We determine the strain along [001] under uniaxial stress for which the density of Zr2HfTiN4 (C2/m) comes to 8.418 g/cm³, within 0.006 g/cm³, by a sequence of calculations with PET-MAD-S 1.6 in UPET 0.3.1. At settings other than -1, 0, +1 and +2 %, no runs could be done.

The calculation at 0 % serves as a starting point and gives 8.450 g/cm³. The current result is too high, and stretching a crystal usually lowers its density. This fixes the side on which the next setting is chosen. At +2 % the calculation gives 8.375 g/cm³. A straight line through the last two runs reaches the target at about +0.9 %. The nearest available setting is +1 %, which gives 8.414 g/cm³. The result 8.414 g/cm³ at +1 % lies within the tolerance. The search ends after three runs.